### Finding a chosen effective electron mass among crystals with the wurtzite structure

Here the question is which of 10 crystals with the wurtzite structure gives an effective electron mass of 0.05 mₑ. A deviation of 0.01 mₑ is allowed. The effective electron mass is calculated candidate by candidate, using WC in FLEUR MaX-R8.1. These calculations used fixed structures. They had been relaxed earlier with PBEsol. For each candidate, the band gap has already been calculated. The values are collected below.

```json
[
  {"candidate": "CdSe", "band gap (eV)": 0.515},
  {"candidate": "AlN", "band gap (eV)": 4.109},
  {"candidate": "MgSe", "band gap (eV)": 2.502},
  {"candidate": "MgTe", "band gap (eV)": 2.377},
  {"candidate": "MgO", "band gap (eV)": 3.368},
  {"candidate": "BeS", "band gap (eV)": 3.458},
  {"candidate": "ZnS", "band gap (eV)": 2.122},
  {"candidate": "MgS", "band gap (eV)": 3.303},
  {"candidate": "SiC", "band gap (eV)": 2.162},
  {"candidate": "ZnO", "band gap (eV)": 0.702}
]
```

For crystals with the wurtzite structure, earlier results link two properties. When the band gap is larger, the effective electron mass is mostly larger. The search follows this trend. The first calculation is for ZnO. It gives an effective electron mass of 0.13 mₑ. The value is too high. The next crystal, CdSe, has a smaller band gap: 0.515 eV. It gives 0.05 mₑ. The value lies within the tolerance. The crystal we wanted has been found.